A wanted electron affinity among films that contain cadmium

Among 8 films that contain cadmium, which one comes to an electron affinity of 3.58 eV, within 0.03 eV? To find out, r2SCAN calculations are run in VASP, one crystal at a time. These values rest on structures relaxed earlier with LDA. From previous calculations, the band gaps of the candidates are:

```
candidate,crystal structure,film,band gap (eV)
MgZn3CdS5(11-20),R3m,5.8 Å,3.11
CdSb(010),Pbca,12.2 Å,0.69
Cd3TeSe2(10-10),–,"11 Å, Te at the surface",1.18
CdSe(10-10),–,"11 Å, Se at the surface",1.63
CdTe(110),zinc blende,11.4 Å,1.85
CdO(110),zinc blende,10.6 Å,0.63
ZnCd2Hg3Te6(010),Cm,6.7 Å,1.80
ZnCdPF(11-20),P-6m2,8.1 Å,1.51
```

To choose among the candidates, we use what earlier results show for films that contain cadmium: a larger band gap mostly comes with a smaller electron affinity.

The search begins with CdSb(010), whose electron affinity is 3.88 eV. Too high, so a larger band gap is wanted next. Cd3TeSe2(10-10), with 1.18 eV, gives 4.03 eV. For Cd3TeSe2(10-10) the value went the wrong way. This shows that band gap is only a rough guide, and the search continues. Since the value lies above the target, we take ZnCd2Hg3Te6(010), whose band gap is larger at 1.80 eV. Its result is 3.58 eV. The result is within the tolerance. This is the crystal we were searching for.